**Target median optical transition energy for CaF2 (fluorite): search over share of F replaced by H**

At which share of F replaced by H does the median optical transition energy of CaF2 (fluorite) reach 6.11 eV, within 0.30 eV? We answer this with PBEsol calculations in GPAW. Runs are possible only at 0, 37.5, 50 and 87.5 %, so the answer is limited to these settings.

The search begins at 50 %, which gives 8.47 eV. This is too high, and one run does not show which way to go. A second run at 87.5 % gives 5.95 eV. That meets the target of 6.11 eV within the tolerance. The search ends after two runs.